**GeBi2Te4 (R-3m): density controlled by strain along [1-100] under uniaxial stress**

This entry determines the strain along [1-100] under uniaxial stress at which the density of GeBi2Te4 (R-3m) reaches 7.03 g/cm³, within 0.01 g/cm³, using rVV10 calculations in the unnamed code. Of all possible settings, only -3.6, -2.4, -1.2 and 0 % are covered by calculations.

A first calculation at -2.4 % returns 7.06 g/cm³.

Given that stretching a crystal usually lowers its density, and that the present result is too high, the search continues with -1.2 %. The value there is 7.03 g/cm³. Here the result is close enough to 7.03 g/cm³ to fall within the tolerance, which ends the search.